Question: which biaxial strain in the (001) plane brings the band gap of AlGaO3 (Cm) to 2.99 eV, within 0.01 eV? We use PBEsol calculations in Quantum ESPRESSO to find out. Pick the setting from this list: -1, 0, +1 and +2 %. Other values cannot be run.

We start at 0 %. The result is 3.20 eV.
The result is above the target. To find the direction, we run at +2 %. This gives 2.99 eV.
That meets the target of 2.99 eV. No more runs are needed.